Task: find which of 10 crystals that contain arsenic has a bulk modulus of 66.49 GPa, within 1.00 GPa. Bulk modulus calculated one candidate at a time with PET-MAD-S 1.6+D3(BJ) in UPET.

Volume per atom for each candidate, from earlier calculations:

\begin{tabular}{lrr}
\hline
candidate & structure & volume per atom (Å³) \\
\hline
In3As2P & I-4m2 & 27.1 \\
Al6SbAsP4 & Cm & 21.9 \\
In3SbAsP & P3m1 & 29.1 \\
SbAsTe2Se & Cm & 28.6 \\
GaInAs2 & Amm2 & 25.1 \\
ZnCdAsI & R3m & 30.1 \\
ZnInAsSe & R3m & 25.4 \\
AlGa4As5 & R3m & 22.5 \\
Al3GaSbAs3 & R3m & 24.1 \\
AlGaInAs3 & P3m1 & 24.3 \\
\hline
\end{tabular}

Among crystals that contain arsenic, those with a larger volume per atom have mostly had a lower bulk modulus in earlier results, so the search uses volume per atom as a guide.

Run 1, GaInAs2: bulk modulus 60.06 GPa. To bring the result up, Al3GaSbAs3 is calculated next, with a smaller volume per atom of 24.1 Å³. It gives 63.91 GPa. A line through the last two points gives volume per atom near 23.4 Å³. AlGa4As5, at 22.5 Å³, is nearest. Result 66.75 GPa. Accepted as the crystal looked for. Total: three runs.